### Finding the strain along [100] under uniaxial stress at which ZrTiO4 (Pmn2_1) reaches a target band gap

Calculations with PBEsol in CP2K are used to find the strain along [100] under uniaxial stress at which the band gap of ZrTiO4 (Pmn2_1) equals 3.114 eV within 0.006 eV. Geometries come from a prior relaxation with PBE. Runs are restricted to 0, +1, +2 and +3 %, and the search is confined to these settings.

First, 0 %: the run gives 3.186 eV. The search began at the limit of the available settings, and the result there was too high. With only one direction left open, the next run took +1 % and returned 3.151 eV.

A linear estimate puts the target at roughly +2.1 %, so the next run is at +2 %, the closest setting. It gives 3.112 eV. This is within the tolerance. The search is complete after three runs.